The density of crystals that contain zinc: looking for a match

Here we ask which of 11 crystals that contain zinc comes within 0.1 g/cm³ of a density of 5.3 g/cm³. Calculations with PBE+D4 in CP2K are run for one candidate after another. The following table gives the known mean atomic mass for every candidate.

```
candidate          mean atomic mass (u)
ZnTe (R3m)                        96.49
MgZnO2 (R3m)                      30.42
ZnIn2Se4 (spinel)                 87.27
ZnCdTe2 (P3m1)                   108.25
Zn4Te2SeS (P-42m)                 78.47
Mg3ZnS4 (P-6m2)                   33.32
ZnCd2Te2S (Imm2)                  96.24
Sr2ZnN2 (I4/mmm)                  53.73
ZnAu (R-3m)                      131.18
MgZn3CdTe5 (R3m)                  97.09
Zn2SeS (P-4m2)                    60.45
```

Earlier results show that, for crystals that contain zinc, the density is mostly higher where the mean atomic mass is higher. This is the rule we use to pick candidates.

We begin with Zn2SeS, which gives 4.7 g/cm³.

That is too low, so next we take a crystal with a higher mean atomic mass: Zn4Te2SeS, whose mean atomic mass is 78.47 u. It gives 5.3 g/cm³.

That makes this crystal the one we wanted, and the search is done.